For Fe6TeSe5 (R32), we look for the pressure that gives a density of 6.4 g/cm³, to within 0.1 g/cm³. Each run is an r2SCAN calculation in VASP 6.6.1. Only the settings 0, 2, 4 and 8 GPa are open to calculation, and no values in between can be tried.

Starting at 4 GPa, we find 6.8 g/cm³.

So far the value is too high. Physics gives a clear hint here: pressure raises the density. Following that hint, we move to 0 GPa and obtain 6.4 g/cm³. This result lies within the tolerance, which completes the search.